Using PBEsol in VASP, runs on BP (zinc blende) are made at several values of biaxial strain in the (111) plane until the volume per atom comes to 11.55 Å³, within 0.04 Å³. No settings other than -3.6, -2.4, -1.2 and 0 % could be computed in this series.

The first run, at -2.4 %, gave 11.06 Å³.

Given that stretching a crystal usually gives it more volume, a value that is too low indicates on which side the next setting should lie. Accordingly, 0 % was chosen and gave 11.55 Å³.

The result agrees with the target of 11.55 Å³ within the tolerance, so no further runs are needed. The search took two runs.